We search 10 crystals of three elements for one with a minimum direct gap of 2.064 eV, within 0.100 eV, and calculate the minimum direct gap with RPBE in SIESTA 5.4.2 for one candidate at a time. Earlier calculations give the formation energy for each candidate, as the table lists.

```
candidate  structure  formation energy (eV/atom)
ZrHfO4        P2_1/c                     -3.4527
Zr2GeO6           C2                     -2.5619
Ba2Cl2O         Cmmm                     -2.5911
ZrHfO4          Pban                     -3.2890
ZrHfO4        Pmc2_1                     -3.2797
Zr3Hf2O10       R-3m                     -3.2441
TiSi3C4          R3m                     -0.1618
MgZnO2          P3m1                     -1.9805
MgZnO2        Pmc2_1                     -1.9820
ZrHfO4         P-4m2                     -3.3149
```

Earlier results for crystals of three elements show that those with a higher formation energy mostly have a smaller minimum direct gap, and this guides the choice. The search begins with ZrHfO4 (P-4m2). Its minimum direct gap is 4.254 eV. The last value lies above the target, so the next candidate needs a higher formation energy. We choose MgZnO2 (P3m1) (-1.9805 eV/atom), which gives 1.899 eV. The linear estimate through the last two points is a formation energy of -2.0740 eV/atom. The nearest candidate still open is MgZnO2 (Pmc2_1), with -1.9820 eV/atom. The result is 2.096 eV. The result identifies this crystal as the one sought, which completes the search.